Finding a crystal with the required formation energy among crystals of space group I4/mcm

Find which of 9 crystals of space group I4/mcm has a formation energy within 0.1000 eV/atom of -1.0340 eV/atom. Each candidate is calculated in turn, using HSE06 in VASP.

From earlier calculations, the mean nearest-neighbour distances of the candidates are as follows.

```
candidate	mean nearest-neighbour distance (Å)
SrSnO3	2.16
TlPbBr3	3.10
SnPbO3	2.17
AlGaSe2	2.58
AlTlSe2	2.61
SrZrO3	2.19
SrHfO3	2.18
SrTiO3	2.10
ZrZnO3	2.10
```

For crystals of space group I4/mcm, earlier results show the formation energy is mostly higher where the mean nearest-neighbour distance is larger. That points the way.

The first candidate is SnPbO3. Its formation energy comes out at -1.4014 eV/atom. Below target, so the next candidate has a larger mean nearest-neighbour distance. This is SrZrO3, at 2.19 Å, giving -3.4599 eV/atom. SrZrO3 does not follow the rule of thumb: its result lies further from the target. Other factors besides the mean nearest-neighbour distance matter, and we continue. Since the value falls short of the target, we choose a larger mean nearest-neighbour distance: TlPbBr3 (3.10 Å), which gives -1.0049 eV/atom. That is close enough to the target, so this crystal is the answer.